The aim was a density of 7.8 g/cm³ for SnSe (rock salt), to within 0.1 g/cm³, by adjusting the share of Sn replaced by Pb. The calculations used PBEsol in the unnamed plane-wave code. Calculations can only be run at the following settings: 0, 25, 50, 75 and 100 %.

At 50 %, the calculation gives 7.3 g/cm³. Because the result is too low and the trend is not yet known, I ran a second calculation at 25 %. The result was 6.8 g/cm³. Linearly, the target would be reached at about 75 %. The nearest setting available is 75 %, and it yields 7.8 g/cm³. The result is within the tolerance, which ends the search after three runs.